Calculations with PBE in CP2K 2026.2 were used to find the pressure at which SnP3 (R-3m) attains a lattice parameter c of 10.863 Å, within 0.050 Å. The settings available for the runs are limited to 0, 2, 4 and 8 GPa.

A first run was made at 2 GPa and gave 10.507 Å. Because pressure usually shortens the lattice parameters, a value that is too low indicates on which side the next setting should lie. Accordingly, 0 GPa was tried, with a result of 10.856 Å. This result is within the tolerance, so the search was concluded.